# Finding the biaxial strain in the (001) plane that gives Ba2HfTiO6 (P4/mmm) a chosen minimum direct gap

For Ba2HfTiO6 (P4/mmm), the minimum direct gap is to reach 1.964 eV, within 0.005 eV. The biaxial strain in the (001) plane needed for this is found with PBEsol calculations in GPAW. Runs are available only at 0, +1.2, +2.4 and +3.6 %.

At 0 %, the first run gives 1.982 eV. Too high a result at the end of the range leaves only one direction open. The first run gave such a result. The next run therefore uses +1.2 %. It yields 1.961 eV. That is within the tolerance, so no further run is needed. Between the runs, an interpolation gives +1.03 % as the setting for exactly 1.964 eV.